Among 9 crystals of space group P-3m1, the task is to find one with an effective hole mass of 7.008 mₑ, within 0.080 mₑ. The effective hole mass is calculated with PBE in VASP, one candidate at a time. For each candidate, the band gap has been calculated before. These values are collected in the table below.

| candidate | band gap (eV) |
|---|---|
| SrZrAl2O6 | 2.3 |
| SrMg2Bi2 | 0.4 |
| CsTlCl2 | 3.5 |
| Ge3Te2S | 0.3 |
| LaLuSc2O6 | 3.1 |
| MgNb2Pb3O9 | 2.6 |
| Ba2MgF6 | 5.2 |
| CaZn2N2 | 0.6 |
| TlAu3O2 | 0.7 |

The selection is guided by a trend seen in earlier results for crystals of space group P-3m1: a larger band gap mostly comes with a larger effective hole mass.

Starting with Ge3Te2S, the calculated effective hole mass is 0.033 mₑ. That is too low. A candidate with a larger band gap is needed, so Ba2MgF6 (5.2 eV) comes next and gives 6.957 mₑ. This is the crystal the search was looking for.